Which of 11 crystals that contain bromine has a mean nearest-neighbour distance of 3.051 Å, to within 0.030 Å? The mean nearest-neighbour distance is calculated for one candidate after another with SCAN in VASP. For all candidates the mean atomic mass is known in advance, as the table shows.

```
candidate                   mean atomic mass (u)
CsSnI2Br (P4/mmm)                         117.06
Na4Br3Cl (Pm-3m)                           45.89
CsPbBr3 (cubic perovskite)                115.96
K2PbPBr (Cmmm)                             79.25
Cs2SnBr6 (Fm-3m)                           95.99
RbPbI2Br (P4/mmm)                         125.27
CsBr (CsCl type)                          106.41
SrBr2 (rutile)                             82.48
K2IBrO6 (R3m)                              38.10
Ag2PbPBr (Cmmm)                           106.76
Rb2PbPBr (Cmmm)                            97.80
```

In earlier results for crystals that contain bromine, mean atomic mass and mean nearest-neighbour distance mostly rise together: a higher mean atomic mass goes with a larger mean nearest-neighbour distance. This guides the choice.

The first candidate is Cs2SnBr6, with a mean nearest-neighbour distance of 2.899 Å. The value lies below the target. A candidate with a higher mean atomic mass is needed. CsBr, at 106.41 u, gives 3.725 Å. From the last two results, a straight line points to a mean atomic mass of about 97.91 u. Closest to that is Rb2PbPBr, with 97.80 u, which gives 3.039 Å. This crystal is the one that was looked for, and the search ends here.